Among 11 crystals that contain calcium, one with a c-axis lattice thermal conductivity at 300 K of 2.85 W/(m K) is wanted, to within 0.30 W/(m K). The c-axis lattice thermal conductivity at 300 K is obtained for each candidate in turn with PET-MAD-S 1.6, using UPET 0.3.1.

The table below gives the known mean atomic mass of each candidate.

| candidate | structure | mean atomic mass (u) |
|---|---|---|
| Ca2ZnN2 | I4/mmm | 34.7 |
| CaMgC2O6 | R-3 | 18.4 |
| CaZn2As2 | P-3m1 | 64.1 |
| CaCO3 | R-3c | 20.0 |
| BaCa2Sb2 | P-3m1 | 92.2 |
| CaZn2N2 | P-3m1 | 39.8 |
| RbCaSb | P4/nmm | 82.4 |
| CaMg2Sb2 | P-3m1 | 66.4 |
| CaCd2As2 | P-3m1 | 82.9 |
| CaZn2P2 | P-3m1 | 46.6 |
| CaMoO4 | I4_1/a | 33.3 |

In earlier results for crystals that contain calcium, a lower c-axis lattice thermal conductivity at 300 K was mostly found where the mean atomic mass was higher. This relation, limited to crystals that contain calcium, is used to select candidates.

1. For CaCO3, the first candidate, the c-axis lattice thermal conductivity at 300 K comes out at 3.56 W/(m K).
2. This is too high, so the next candidate has a higher mean atomic mass: CaMoO4, with 33.3 u. It gives 2.92 W/(m K).

This is the crystal sought, as its value is close enough to 2.85 W/(m K).